**Search among crystals of space group R-3m for a target formation energy**

This search runs through 13 crystals of space group R-3m one at a time, calculating the formation energy with r2SCAN+D3(BJ) in the unnamed code, until one gives -2.5453 eV/atom within 0.1000 eV/atom. Known beforehand for all candidates is the mean atomic mass, given here:

| candidate | mean atomic mass (u) |
|---|---|
| GaAgO2 | 52.40 |
| MgAl2Se4 | 56.31 |
| Sr2N | 63.08 |
| TiV2C2 | 34.75 |
| LiScO2 | 20.97 |
| As2Te2S | 87.42 |
| SnSb2O4 | 60.89 |
| KYS2 | 48.03 |
| CdCl2 | 61.10 |
| CdCN2 | 38.11 |
| Al2TeSe2 | 67.90 |
| Bi8S9 | 115.32 |
| MgGa2Se4 | 68.52 |

For crystals of space group R-3m, earlier results link a higher mean atomic mass to a higher formation energy in most cases. Candidates are chosen with this in mind.

1. The calculation for Al2TeSe2 comes first and yields -0.7338 eV/atom.
2. The value is too high. The candidate LiScO2 has a lower mean atomic mass, 20.97 u, and its result is -3.1116 eV/atom.
3. Fitting a straight line to the last two points places the target near a mean atomic mass of 32.15 u. TiV2C2, with 34.75 u, is nearest among those left and yields -0.7905 eV/atom.

Outcome: no crystal found. Taken together, the results and the search rule put the expected mean atomic mass between 20.97 u and 34.75 u. None of the candidates not yet computed falls in this interval. Closest value obtained: -3.1116 eV/atom, for LiScO2.